# Biaxial strain in the (001) plane required for a target strain normal to the plane in Cu2AuSn (Amm2)

The aim was a strain normal to the plane of 1.8 % for Cu2AuSn (Amm2), with a tolerance of 0.2 %, reached by varying the biaxial strain in the (001) plane. All runs were done in VASP at the PBE level. Runs were available for -1, -0.5, +0.5 and +1 %, and only for these.

The run at +0.5 % came first and yielded -0.9 %. The value so far was too low. Because a crystal that is stretched in a plane usually gets thinner across it, the next run used -1 %, which gave 1.9 %. This was within the tolerance, and the search ended after two runs.